The task is to find, among 12 crystals that contain germanium, the one with a minimum direct gap of 2.16 eV within 0.10 eV. Calculations with LDA in CP2K 2026.2 treat the candidates one by one.

For each candidate, the formation energy is already known from earlier calculations:

```
candidate       structure  formation energy (eV/atom)
ZnCuAgGeS4            I-4                      −0.525
Si4GeSn             I-4m2                       0.085
SiGe          zinc blende                       0.022
Si9Ge               I-4m2                       0.005
GeBi2Sb2Te7         P-3m1                      −0.146
Al4GeO8              C2/m                      −3.033
ScGe2SbTe5           P3m1                      −0.412
ZrGe3O8              C2/m                      −2.354
Ge2N2O             Cmc2_1                      −0.904
TiNiGe       half-Heusler                      −0.741
ZrTiGe2O6            I4mm                      −2.476
Zn2SiGeP4              Pc                      −0.273
```

Earlier results for crystals that contain germanium show that those with a higher formation energy mostly have a smaller minimum direct gap. This guides the choice of candidates. The search starts with GeBi2Sb2Te7, whose minimum direct gap comes out at 0.16 eV. Too low. A candidate with a lower formation energy follows, namely ZrTiGe2O6 at −2.476 eV/atom, and yields 2.42 eV. A straight line through the last two results reaches the target at a formation energy near −2.208 eV/atom. Nearest among those left is ZrGe3O8 (−2.354 eV/atom), with a result of 2.13 eV. This crystal is the one the search looks for, so the search stops here.